Our aim is a mean nearest-neighbour distance of 1.8778 Å for GeO2 (rutile), within 0.0010 Å. The setting to vary is the pressure, and each run is a PET-OMAD-S calculation in UPET 0.3.1. Runs can be done at 0, 4, 8 and 12 GPa, but not at any setting in between or beyond.

The search begins at 12 GPa, with a result of 1.8644 Å.

The value we have is too low, and we know that pressure usually brings the atoms closer together. That points us to 4 GPa. This run gives 1.8771 Å.

The run at 4 GPa gives 1.8771 Å, which meets the target, so we stop after two runs.